### Which of the films with (010) faces reaches a target ionisation energy

The question is which of 13 films with (010) faces has an ionisation energy of 5.8 eV, to within 0.1 eV. We answer it with HSE06@PBE calculations in GPAW 26.7.0, one candidate at a time. Before these calculations, the crystal structures are relaxed with PBE.

Earlier calculations provide the band gap for every candidate, as the following table shows.

| candidate | crystal structure | film | band gap (eV) |
|---|---|---|---|
| ZnAs(010) | Pbca | 7.3 Å | 1.657 |
| SnPb2S3(010) | P2_1/m | 8.4 Å | 1.922 |
| AlGa3InAs5(010) | Cm | 8.3 Å | 1.702 |
| Zn2SeS(010) | Pmc2_1 | 6.8 Å | 2.806 |
| MgZnO2(010) | Pmc2_1 | 5.7 Å | 4.057 |
| Al6SbAs4P(010) | Cm | 18.4 Å | 1.464 |
| Al2Ga2InAs5(010) | Cm | 6.2 Å | 1.014 |
| NaNO2(010) | Imm2 | 11.0 Å | 3.969 |
| AlGaInP3(010) | Imm2 | 8.0 Å | 1.982 |
| CsRbAu2Se2(010) | Amm2 | 14.3 Å | 2.483 |
| SiO2(010) | Cc | 8.8 Å | 3.544 |
| GeSnO4(010) | P2_1/c | 7.0 Å | 3.174 |
| AlGa5P6(010) | Cm | 17.5 Å | 1.795 |

We rely on earlier results for films with (010) faces, in which a larger band gap mostly accompanies a higher ionisation energy, to select among the candidates. The first candidate, NaNO2(010), gives 7.6 eV. This is too high, so we turn to a crystal with a smaller band gap: Zn2SeS(010), with 2.806 eV, gives 6.4 eV. The last two results place the target at a band gap of about 2.224 eV on a straight line. Nearest among the remaining crystals is AlGaInP3(010) (1.982 eV), which gave 5.8 eV. The result identifies this crystal as the one sought.